The task is to pick, from 10 crystals that contain bismuth, the one whose band gap is 2.67 eV within 0.09 eV. We work through the candidates one by one, using HSE06@PBE in GPAW. The geometry of each crystal comes from an earlier relaxation with r2SCAN+D3(BJ), a separate method. Each candidate's mean atomic mass is known in advance and appears in the table.

```
candidate           mean atomic mass (u)
BiTeBr (Pnma)                     138.83
Bi4Se3SCl4 (Pm)                   103.89
BiIO (Pnma)                       117.29
Bi2Se3 (R-3m)                     130.97
AgBiPCl (R3m)                      95.82
Bi2IClO2 (Pmn2_1)                 102.05
GaBi5Te5Se4 (P3m1)                137.90
Bi2S3 (C2/m)                      102.83
BiSbTe3 (C2/m)                    142.71
AgBiCl2O (Cmcm)                    80.75
```

A useful pattern from earlier results: among crystals that contain bismuth, a higher mean atomic mass mostly comes with a smaller band gap. We will use this as a guide.

First up is GaBi5Te5Se4, for which we obtain 0.54 eV. To bring the value up toward the target, we try AgBiCl2O, with a lower mean atomic mass of 80.75 u. The result is 2.69 eV. This is within the tolerance of the target, so this crystal is the one we were looking for.